We sought the biaxial strain in the (0001) plane at which the volume per atom of NbFe2 (P6_3/mmc) reaches 13.822 Å³, within 0.020 Å³, using MEAM calculations in LAMMPS 22 Jul 2025. Runs can be performed at -1, 0, +1 and +2 %, and at no other setting.

We started at +2 % and obtained 13.893 Å³. So far the result is too high. It is known that stretching a crystal usually gives it more volume. The search therefore moves to +1 %. There the value is 13.769 Å³. No available setting meets the tolerance. The results for +1 % and +2 %, two adjacent settings, lie on either side of 13.822 Å³. The better of these is +1 %, giving 13.769 Å³. Interpolating linearly between them, the target would be reached at about +1.4 %.